Using HSE06@PBE in GPAW, the minimum direct gap was calculated for one candidate at a time, to find which of 12 crystals that contain tin reaches 2.70 eV, within 0.20 eV. The geometries used here come from an earlier relaxation with PBE, not with the method that produced the tabulated values.

The table below gives the mean atomic mass of each candidate, which is known beforehand.

| candidate | mean atomic mass (u) |
|---|---|
| SiSn6O8 (P6_3mc) | 58 |
| Si7Sn (I-42m) | 39 |
| ZnSnCl6 (R-3) | 50 |
| SnCO4 (I-4) | 32 |
| Ca2SnO4 (Pbam) | 38 |
| Ba2SnPbO6 (C2/m) | 70 |
| SrY2SnO6 (R32) | 48 |
| Si9Sn (Cm) | 37 |
| Zr2SnPbO6 (P4/mmm) | 60 |
| SnSiO4 (P-42_1m) | 35 |
| Si2GeSnO8 (R3m) | 31 |
| Si2GeSnO8 (Cmm2) | 31 |

Within crystals that contain tin, the mean atomic mass and the minimum direct gap have mostly moved in opposite directions in earlier results: a higher mean atomic mass, a smaller minimum direct gap. That helps decide where to look. A first calculation for Ba2SnPbO6 yields a minimum direct gap of 1.00 eV. The result lies below the target. We therefore moved to a lower mean atomic mass and tried SiSn6O8 (58 u), which gives 2.61 eV. This crystal meets the target of 2.70 eV and is the one we wanted. The search took two runs.